At what strain along [0001] under uniaxial stress does the band gap of Y2Te2O (P-6m2) reach 0.67 eV, to within 0.01 eV? We answer this with PBE calculations in CP2K 2026.2. Calculations are available only at -2, -1, 0, +1 and +2 %, so the answer has to be one of these settings.

The first run, at 0 %, gives 0.55 eV. The value is below the target. With only one point we cannot tell the direction, so we try +2 % as well, which gives 0.45 eV.

Drawing a straight line through the last two results, we expect the target near −2.4 %. We therefore run at −2 %, the closest available setting, and obtain 0.67 eV. The result is therefore acceptable and no further runs are needed.

The runs described above are listed below in the order in which they were carried out.

```
strain (%)  band gap (eV)
0                    0.55
2                    0.45
−2                   0.67
```